Matching a target mean nearest-neighbour distance within crystals of space group P4/mmm that contain oxygen

The aim was to identify which of 13 crystals of space group P4/mmm that contain oxygen had a mean nearest-neighbour distance of 2.21 Å within 0.01 Å. Candidates were calculated one after the other with SevenNet-0 in SevenNet 0.13.0.

Each candidate is listed below together with its known mean atomic mass.

```
candidate,mean atomic mass (u)
LaAl2FeO6,34.5
BaNaZr2O6,43.9
ZnIn2SiO6,41.9
Sr2HfRuO6,55.1
BaHf3O6,76.9
BaCaHf2O6,63.0
Ba2Hf3PbO9,77.4
Sr2ZrPbO6,57.0
LiZr2BiO6,49.4
LiAgO,43.6
Ba2SrSn3O9,57.5
K2TaSbO6,47.7
CrMoO6,30.5
```

For crystals of space group P4/mmm that contain oxygen, earlier results indicated that the mean nearest-neighbour distance was mostly larger when the mean atomic mass was higher. The choice of candidates followed this trend.

The calculation for Ba2Hf3PbO9, the first candidate, yielded 2.26 Å. The result exceeded the target, so a candidate with a lower mean atomic mass was calculated next. For BaHf3O6, with 76.9 u, the result was 2.21 Å. The search among crystals ended here, as this candidate matched the target within the tolerance.